For Pt2Si (I4/mmm), we vary the pressure until the c-axis Drude plasma energy matches 8.879 eV to within 0.010 eV, calculated with PBE in VASP. Runs can be carried out only at 0, 2.5, 5 and 10 GPa, with no intermediate settings.

The first run, at 10 GPa, gives 9.158 eV. The opening run at the edge of the range produced a value that is too high. With one side excluded, the search continues at 5 GPa, which yields 9.066 eV.

The step was too small, though correctly directed. The next run, at 0 GPa, gives 8.879 eV. The search is complete after three runs, since this value matches the target within the tolerance.

The runs, in the order carried out, are collected in the following table.

```json
[
  {"pressure (GPa)": 10, "c-axis Drude plasma energy (eV)": 9.158},
  {"pressure (GPa)": 5, "c-axis Drude plasma energy (eV)": 9.066},
  {"pressure (GPa)": 0, "c-axis Drude plasma energy (eV)": 8.879}
]
```